Which of 12 films that contain indium has an ionisation energy of 7.5 eV, within 0.1 eV? To find out, we calculate the ionisation energy with HSE06 in the unnamed plane-wave code for one candidate after another. The crystal structures were relaxed beforehand with a different method, PBE.

The table below lists the band gap of each candidate, taken from earlier calculations.

```
candidate,crystal structure,film,band gap (eV)
GaIn4As5(100),Imm2,8.6 Å,1.424
InN(10-10),wurtzite,15.5 Å,0.767
AlInCu2O4(11-20),P-3m1,6.2 Å,1.681
GaIn3N4(010),Cm,8.7 Å,1.391
In2AsP(11-20),R3m,8.6 Å,1.618
InCuO2(11-20),R-3m,6.7 Å,1.437
ZnAlInO4(11-20),R3m,6.6 Å,3.227
In4CdAs4S(11-20),R3m,4.3 Å,2.158
In2WO6(001),P4_2/mnm,9.6 Å,2.833
AlInO3(11-20),R3c,10.4 Å,3.206
ScInN2(110),P4/mmm,6.9 Å,0.468
ScInO3(11-20),R3c,10.9 Å,3.326
```

The choice is guided by what earlier results show for films that contain indium: where the band gap is larger, the ionisation energy is mostly higher as well.

1. We start with GaIn3N4(010). Its ionisation energy is 5.9 eV.
2. The value lies below the target. The next candidate, In2WO6(001), has a larger band gap of 2.833 eV and yields 5.8 eV.
3. In2WO6(001) moves the result away from the target, against what its band gap would suggest. The search continues with this in mind. Since the value falls short of the target, ScInO3(11-20) was taken next because of its larger band gap of 3.326 eV. The result is 7.5 eV.

This crystal is the one the search was for. It took three runs to find it.